We want the shear strain between [100] and [001] at which SiO2 (I-42d) has a minimum direct gap of 5.611 eV, to within 0.005 eV, and we find it with LDA calculations in ABINIT 10.8.3. The structures themselves were not relaxed in these calculations. That step had been done earlier with HSE06. Runs are possible at 0, +2.25, +4.5 and +6.75 %, and at no other settings.

The search opens at 0 %, with a result of 5.640 eV.

The opening run sat at one end of the range of settings, and its value was too high. With only one direction left to explore, we move to +4.5 %, which produces 5.596 eV.

A straight line through the last two runs reaches the target at about +3.0 %. The nearest available setting is +2.25 %, which gives 5.623 eV.

The target of 5.611 eV turns out to lie in a gap between two neighbouring settings, +2.25 % and +4.5 %. Neither result is within the tolerance, so no setting qualifies. The closer one is +2.25 %, with 5.623 eV, and a straight-line estimate between them places the target at about +3.3 %.